The question was at which share of Li replaced by Ni the distance to the site's neighbours of Li2TiCoO4 (C2/m) reaches 2.160 Å, to within 0.002 Å. I've tried to answer it with PET-OMat-S calculations in UPET. We can run at 0, 8.33, 12.5 and 25 %, but not at anything in between or beyond those.

At 12.5 %, the starting point, the result was 2.120 Å. That is below the target. To see which way the value moves, a second run was needed, and at 25 % it gave 2.115 Å. The value moved away from the target, so I went back the other way to 8.33 % and got 2.124 Å.

The change was in the right direction, only too small. The next run, further on at 0 %, gave 2.161 Å. That falls within the tolerance, so no further runs were needed. Interpolating between the runs, exactly 2.160 Å would be reached at about 0.23 %.